Here the task is to find which pressure gives YGa2 (P6/mmm) a lattice parameter a of 4.1476 Å, within 0.0020 Å, and r2SCAN calculations in the unnamed plane-wave code do the work. What we have to work with is a fixed set of settings, namely 0, 1, 2 and 4 GPa.

First we try 0 GPa. That gives 4.1726 Å.

What we have so far is too high. Physics helps here: pressure usually shortens the lattice parameters. Following that, the next setting is 2 GPa, and it gives 4.1475 Å.

This lands close enough to 4.1476 Å, so we are done after two runs.

Exactly 4.1476 Å would come at about 1.99 GPa, interpolating between the runs.